The question was which biaxial strain in the (0001) plane brings the density of ZrSiC2 (P3m1) to 4.45 g/cm³, give or take 0.01 g/cm³. I answered it with PBEsol runs in GPAW 26.7.0. Keep in mind that the settings are limited to -1, 0, +1 and +2 %.

At 0 %, the result was 4.53 g/cm³.

We are too high at this point. It is known that stretching a crystal usually lowers its density. That points to +1 %, which gives 4.47 g/cm³.

The step helped but fell short. So I went further, to +2 %. That gave 4.41 g/cm³.

The search ends without a match. The target of 4.45 g/cm³ lies between the results for +1 % and +2 %, which are neighbouring settings. Both miss the tolerance. +1 % comes closest, with 4.47 g/cm³. A line between the two points gives about +1.3 %.